Which of 10 crystals that contain calcium has an electronic permittivity of 3.585, to within 0.070? To answer this, the electronic permittivity is calculated with PBE in VASP for one candidate at a time.

The candidates, together with their band gaps from earlier calculations, are listed below.

```
candidate	band gap (eV)
Ca2ScTaO6 (Pmm2)	2.9
Rb2CaZnBr6 (Fm-3m)	2.6
CaSnB2O6 (R-3)	3.7
CaBi2O4 (Imma)	1.7
CaLa2TiO6 (R-3)	3.2
CaO (rock salt)	3.6
Ca2Li2Mg2O5 (P-3m1)	4.0
CsCaBr3 (cubic perovskite)	4.4
Ca2ZrTiO6 (Pmm2)	3.0
Ca2WSeO8 (I-4)	3.8
```

The choice is guided by a trend in earlier results for crystals that contain calcium: those with a larger band gap mostly show a lower electronic permittivity.

The search begins with CaBi2O4, whose electronic permittivity is calculated to be 6.089. The result lies above the target. A candidate with a larger band gap is therefore selected, namely Ca2WSeO8, at 3.8 eV, and its calculation yields 3.555. Accordingly, this is the crystal that was looked for, and no further candidates need be examined.